The aim is the pressure giving MgZn2Ag (Heusler) a lattice parameter a of 6.275 Å, within 0.020 Å, found by PBEsol calculations in VASP. The runs are restricted to 0, 4, 8 and 12 GPa.

Run one, at 4 GPa, gives 6.227 Å.

The value so far is too low. Since pressure usually shortens the lattice parameters, the next run uses 0 GPa, which gives 6.318 Å.

The search finds no suitable setting. Results for 0 GPa and 4 GPa, which are neighbours, bracket 6.275 Å without either falling within the tolerance. Interpolating linearly between them gives about 1.9 GPa, while the closest actual setting is 0 GPa, at 6.318 Å.